At what strain along [001] under uniaxial stress does the volume per atom of SiGe2C (Cm) come to 16.409 Å³, within 0.020 Å³? Calculations with r2SCAN in VASP 6.6.1 answer this. The available settings are limited to 0, +1.5, +3 and +4.5 %.

Starting at 0 %, the result is 16.061 Å³.
Our current value is too low, and stretching a crystal usually gives it more volume. The search therefore moves to +1.5 %, which gives 16.206 Å³.
A straight line through the last two runs reaches the target at about +3.6 %. The nearest setting available is +3 %, which gives 16.325 Å³.
The last two runs, joined by a straight line, put the target at roughly +4.1 %. At +4.5 %, the closest setting to that, the result is 16.420 Å³.
This is close enough to the target, and no further runs are needed.